### Finding a crystal with a chosen effective hole mass among crystals that contain sulfur

Which of 16 crystals that contain sulfur had an effective hole mass of 0.56 mₑ, within 0.03 mₑ? To find out, we calculated the effective hole mass of one candidate at a time, using PBEsol in VASP 6.6.1.

The following table shows the minimum direct gap for each candidate, taken from earlier calculations.

<table>
<tr><th>candidate</th><th>structure</th><th>minimum direct gap (eV)</th></tr>
<tr><td>Zn2Cd4Se5S</td><td>P3m1</td><td>0.60</td></tr>
<tr><td>MgZn6HgS8</td><td>P3m1</td><td>1.09</td></tr>
<tr><td>MgCd3SeS3</td><td>R3m</td><td>1.35</td></tr>
<tr><td>Y8Te3SO8</td><td>P4/mmm</td><td>1.54</td></tr>
<tr><td>Cd2Pb2TeS3</td><td>R3m</td><td>0.70</td></tr>
<tr><td>Mg2Zn3S5</td><td>R3m</td><td>2.29</td></tr>
<tr><td>Sc2AlInS6</td><td>R3</td><td>1.45</td></tr>
<tr><td>Cd2SeSO6</td><td>Pm</td><td>3.31</td></tr>
<tr><td>BeHgS2</td><td>P3m1</td><td>0.76</td></tr>
<tr><td>Cd3SeS2</td><td>P31m</td><td>0.83</td></tr>
<tr><td>SrCa4S5</td><td>R-3m</td><td>2.90</td></tr>
<tr><td>LaSc2S4Br</td><td>P4/mmm</td><td>0.68</td></tr>
<tr><td>VCu3SeS3</td><td>R3m</td><td>1.35</td></tr>
<tr><td>KLuS2</td><td>R-3m</td><td>2.97</td></tr>
<tr><td>Zn4CdSe3S2</td><td>R3m</td><td>1.19</td></tr>
<tr><td>Ga2CS</td><td>R3m</td><td>1.08</td></tr>
</table>

From earlier results we knew that, for crystals that contain sulfur, the effective hole mass mostly rose with the minimum direct gap. So when we needed a larger effective hole mass, we looked at candidates with a larger minimum direct gap. We started with Sc2AlInS6. Its effective hole mass was 1.12 mₑ. Too high. We moved to a crystal with a smaller minimum direct gap and chose LaSc2S4Br, at 0.68 eV. Its result was 0.61 mₑ. A straight line through the last two results put the target at a minimum direct gap of about 0.60 eV. Of the candidates left, Zn2Cd4Se5S came nearest (0.60 eV), and it gave 0.23 mₑ. At this point the search stopped without a match. Based on the results so far and the rule that guided the search, the crystal we wanted should have had a minimum direct gap between 0.60 eV and 0.68 eV, but none of the untried candidates fell in that range. The closest result came from LaSc2S4Br, with 0.61 mₑ.